Finding a crystal with a chosen density among crystals that contain sulfur

Calculations with PBEsol in the unnamed plane-wave code are made for one candidate after another, to find which of 12 crystals that contain sulfur has a density of 5.70 g/cm³ within 0.10 g/cm³.

For all candidates the mean atomic mass is known in advance, as listed here.

<table>
<tr><th>candidate</th><th>structure</th><th>mean atomic mass (u)</th></tr>
<tr><td>BaTiS4</td><td>C2/c</td><td>52.24</td></tr>
<tr><td>CdHgS2</td><td>Pna2_1</td><td>94.28</td></tr>
<tr><td>BaNiS3</td><td>P6_3/mmc</td><td>58.44</td></tr>
<tr><td>Pb3SeS2</td><td>P-3m1</td><td>127.45</td></tr>
<tr><td>Ag2S</td><td>Pn-3m</td><td>82.60</td></tr>
<tr><td>Zn2SeS</td><td>P4/mmm</td><td>60.45</td></tr>
<tr><td>ScGeBiTe2S2</td><td>Imm2</td><td>92.27</td></tr>
<tr><td>La4SeS3</td><td>Pm-3m</td><td>91.35</td></tr>
<tr><td>GaBiS3</td><td>R3c</td><td>74.98</td></tr>
<tr><td>In2FeS4</td><td>spinel</td><td>59.10</td></tr>
<tr><td>Ca4Zr3HfS12</td><td>Pm</td><td>49.86</td></tr>
<tr><td>LaSc2S4Br</td><td>P4/mmm</td><td>54.62</td></tr>
</table>

Within crystals that contain sulfur, earlier data show that crystals with a higher mean atomic mass mostly also have a higher density. This is used to direct the search.

The calculation for Pb3SeS2, the first candidate, gives a density of 7.96 g/cm³.

This is too high, so a crystal with a lower mean atomic mass is taken next: ScGeBiTe2S2, whose mean atomic mass is 92.27 u. It gives 5.68 g/cm³.

The crystal therefore meets the requirement, and the search stops after two runs.